**A target band gap among crystals that contain tin**

We calculate the band gap of 12 crystals that contain tin one by one with PBE in CP2K until one reaches 3.1 eV within 0.1 eV. For the structures, we rely on a prior relaxation with LDA. For all candidates, the mean atomic mass is known in advance, as the following table shows.

| candidate | structure | mean atomic mass (u) |
|---|---|---|
| Mg2GeSnO6 | R3 | 33.59 |
| BaSnS2 | P2_1/c | 80.04 |
| AgAuSn2 | P-3m1 | 135.56 |
| K2Sn2Se5 | C2/c | 78.94 |
| Si12Sn3C | I-4m2 | 44.07 |
| Ge5SnN8 | I-4 | 42.42 |
| MgSnO3 | R-3 | 38.20 |
| BaSrHfSnO6 | P4/mmm | 61.81 |
| MoSnO4 | Cmmm | 46.44 |
| Ag2SnBiAsS6 | P312 | 73.70 |
| BaSrTiSnO6 | Pmmm | 48.75 |
| Ga3Au2Ir2Sn3 | Pm | 134.37 |

For crystals that contain tin, earlier results link a higher mean atomic mass to a mostly smaller band gap, and the search relies on this link.

We calculate Ag2SnBiAsS6 first and obtain 0.0 eV. This is too low, so we turn to a crystal with a lower mean atomic mass: Mg2GeSnO6, with 33.59 u, which gives 3.4 eV. From a linear estimate through the last two results, the target lies at a mean atomic mass of about 37.13 u. The closest remaining crystal, MgSnO3 (38.20 u), gives 3.0 eV. The value lies within the tolerance, so this is the crystal in question and no further candidates need checking.